## Matching a desired ionisation energy within a set of films with (11-20) faces that contain sulfur

Which of 11 films with (11-20) faces that contain sulfur has an ionisation energy of 5.894 eV, within 0.070 eV? To find out, we calculate the ionisation energy of one candidate after another with PBEsol in Quantum ESPRESSO 7.5. For each candidate, the mean nearest-neighbour distance is already known from previous calculations. The values are:

| candidate | crystal structure | film | mean nearest-neighbour distance (Å) |
|---|---|---|---|
| ZnIn4P4S(11-20) | R3m | 8.2 Å | 2.445 |
| Cd5Te4S(11-20) | R3m | 6.8 Å | 2.688 |
| Zn2SeS(11-20) | R3m | 3.9 Å | 2.277 |
| ZnS(11-20) | R3m | 5.7 Å | 2.262 |
| Zn2BeS3(11-20) | P3m1 | 3.7 Å | 2.124 |
| Na2BiSbS4(11-20) | – | 8 Å, Sb at the surface | 2.585 |
| CdHgS2(11-20) | R3m | 4.1 Å | 2.449 |
| Y6Sc3Al3S4O14(11-20) | – | 8 Å, S at the surface | 2.026 |
| BaCaS2(11-20) | R-3m | 8.5 Å | 2.786 |
| Cd5Se2S3(11-20) | R3m | 4.2 Å | 2.475 |
| SnPb4Te3S2(11-20) | R-3m | 8.8 Å | 2.859 |

The choice of candidates is guided by earlier results for films with (11-20) faces that contain sulfur, in which a larger mean nearest-neighbour distance mostly came with a lower ionisation energy. The first candidate is Cd5Te4S(11-20), and its ionisation energy comes out as 5.358 eV. Since the value is too low, the next candidate is Cd5Se2S3(11-20), with a smaller mean nearest-neighbour distance of 2.475 Å. Its result is 5.851 eV. This crystal is the one sought, and the search ends with two runs in total.